Volume per atom of ZnS (P6_3mc) as a function of strain along [1-100] under uniaxial stress

The task is to determine the strain along [1-100] under uniaxial stress that brings the volume per atom of ZnS (P6_3mc) to 19.494 Å³, allowing a deviation of 0.010 Å³. Each run is a PET-MAD-S 1.6 calculation in UPET. Consider only -3, -2, -1 and 0 %, since runs at any other setting are not possible here.

A first calculation at 0 % gives 19.580 Å³. The value so far is too high. Since stretching a crystal usually gives it more volume, the next setting is -1 %. It gives 19.497 Å³. Since this agrees with the target 19.494 Å³ within the tolerance, the search stops here.